At which pressure does the band gap of MgSe (rock salt) come to 1.81 eV, to within 0.01 eV? We answer this question with PBE calculations in the unnamed plane-wave code. Calculations are available only at the following settings: -2, -1, 0, 0.3, 0.7, 1.5, 3, 5 and 7.5 GPa.

At 0 GPa, the initial run gives 1.77 eV. The result lies below the target. To learn in which direction to move, we make a second run at -1 GPa and obtain 1.74 eV. From a linear estimate based on the last two runs, the target should be reached at about 1.33 GPa. The run at 1.5 GPa, the nearest possible setting, gives 1.81 eV. This agrees with the target within the tolerance, and the search concludes.